A crystal is sought among 11 crystals of space group I-4m2 whose minimum direct gap lies within 0.1 eV of 0.5 eV. The candidates are calculated in turn with LDA, run in SIESTA.

For each candidate, the table lists the volume per atom obtained in earlier calculations.

```
candidate  volume per atom (Å³)
AlIn2N3                    13.4
AlIn2Sb3                   32.0
Cd4HgSe5                   28.0
AlB2PN2                     9.1
Hf2SiGeO8                  10.9
AlIn2As3                   26.0
Ga2InN3                    12.4
HfSi2SnO8                  10.5
Ga3SbP2                    22.4
AlIn2P3                    23.4
MgScS2I                    25.5
```

For crystals of space group I-4m2, earlier results suggest that a larger volume per atom usually comes with a smaller minimum direct gap, so the choice follows that trend.

1. The calculation for Hf2SiGeO8, the first candidate, gives a minimum direct gap of 4.8 eV.
2. The result is above the target. The next candidate should have a larger volume per atom, and AlIn2Sb3 (volume per atom 32.0 Å³) gives 0.3 eV.
3. The last value is too low. Choosing a smaller volume per atom leads to Cd4HgSe5, with a volume per atom of 28.0 Å³, which gives 0.2 eV.
4. The result for Cd4HgSe5 moved away from the target, contrary to the rule of thumb. The volume per atom is therefore not all that determines the result. The search continues. A candidate with a smaller volume per atom should bring the value up. The next one is AlIn2As3, whose volume per atom is 26.0 Å³, and it gives 0.3 eV.
5. From a linear estimate, the target corresponds to a volume per atom of roughly 22.0 Å³. We therefore calculate Ga3SbP2, whose volume per atom of 22.4 Å³ is nearest to this, and obtain 0.5 eV.

Ga3SbP2 meets the target with 0.5 eV, after five runs.